Which of 9 crystals that contain aluminium has a band gap of 0.92 eV, within 0.10 eV? The band gap is calculated for one candidate at a time with r2SCAN in VASP. All calculations use structures relaxed beforehand with LDA.

Below, each candidate appears with its known mean atomic mass.

```
candidate	mean atomic mass (u)
InAlN2 (R-3m)	42
AlGaO3 (R3c)	29
Al8Ni6CuPt (Pmmm)	52
TaMnAlIr (F-43m)	114
LuAl2BiO6 (P4/mmm)	53
AlGaIn2As2P2 (Pmm2)	67
AlGa4In3As8 (Pm)	78
Ta3Al3N8 (P-6)	53
Al3Ga3Au2Ir2 (Pm)	107
```

Among crystals that contain aluminium, a higher mean atomic mass has mostly gone with a smaller band gap in earlier results, and the search uses this as a guide.

Starting with AlGaIn2As2P2, the calculation gives 1.39 eV.

Since the result is too high, the next candidate has a higher mean atomic mass. AlGa4In3As8, with 78 u, gives 0.85 eV.

Since the result falls within the tolerance of the target, this crystal is the answer and the search ends.